For GaAl3As4 (P-43m), I look for the biaxial strain in the (111) plane at which the density comes to 4.33 g/cm³, within 0.01 g/cm³, using GFN1-xTB in tblite 0.8.0. Keep in mind that the setup allows -2.25, -1.5, -0.75 and 0 % and nothing else.

I start at 0 % and get 4.21 g/cm³. At this point the result is too low, and stretching a crystal usually lowers its density. That points to −1.5 %, and the run there gives 4.29 g/cm³. The linear estimate from the last two runs puts the target at about −2.25 %. At −2.25 %, the closest setting I can use, the value is 4.33 g/cm³. This meets the target 4.33 g/cm³ within the tolerance, so no further runs are needed.